The mean nearest-neighbour distance of crystals of the CdI2 type: finding a match to a target

The target is a mean nearest-neighbour distance of 1.9981 Å, within 0.0200 Å, among 11 crystals of the CdI2 type. Each candidate is calculated separately with r2SCAN in VASP. Each candidate comes with a known mean atomic mass, listed below.

<table>
<tr><th>candidate</th><th>mean atomic mass (u)</th></tr>
<tr><td>Al2Ga</td><td>41.2</td></tr>
<tr><td>Tl2Te</td><td>178.8</td></tr>
<tr><td>WMo2</td><td>125.2</td></tr>
<tr><td>AgAu2</td><td>167.3</td></tr>
<tr><td>Co2Rh</td><td>73.6</td></tr>
<tr><td>Li2F</td><td>11.0</td></tr>
<tr><td>Co2Ag</td><td>75.2</td></tr>
<tr><td>Fe2Ni</td><td>56.8</td></tr>
<tr><td>Sn2O</td><td>84.5</td></tr>
<tr><td>Na2F</td><td>21.7</td></tr>
<tr><td>NiIr2</td><td>147.7</td></tr>
</table>

Earlier results for crystals of the CdI2 type show that those with a higher mean atomic mass mostly have a larger mean nearest-neighbour distance. This guides the choice.

1. The first result, for AgAu2, is 2.8927 Å.
2. This is above the target. A candidate with a lower mean atomic mass should help, and Li2F has one, at 11.0 u. Its result is 2.0047 Å.

This crystal is the one looked for, found after two runs.